Which strain along [100] under uniaxial stress gives HfCd2Cu4SnS8 (Amm2) the wanted volume per atom

Target: a volume per atom of 21.242 Å³, within 0.010 Å³, for HfCd2Cu4SnS8 (Amm2). Setting varied: strain along [100] under uniaxial stress. Method: r2SCAN in VASP. The accessible settings are limited to -1.6, -0.8, 0, +0.8 and +1.6 %.

Run one, at 0 %: 21.134 Å³.

The value so far is too low. Since stretching a crystal usually gives it more volume, the next run uses +0.8 %, which gives 21.186 Å³.

The linear estimate from the last two runs is about +1.66 %. The closest setting available is +1.6 %, which gives 21.236 Å³.

This matches the target within the tolerance. The search ends here, after three runs.

For reference, the full set of runs follows in chronological order.

```
strain (%),volume per atom (Å³)
0,21.134
0.8,21.186
1.6,21.236
```